Calculations with PW91 in GPAW locate the biaxial strain in its plane at which the mean nearest-neighbour distance of SnSe (single layer) comes to 2.717 Å, accepting a deviation of 0.001 Å. We compute this quantity only at -2, -1, 0, +1 and +2 %.

Starting at 0 %, we obtain a value of 2.720 Å.
This is too high, and a single run does not show which way to go, so we add a second run at +1 %, which gives 2.717 Å.
This result lies within the tolerance, and the search ends.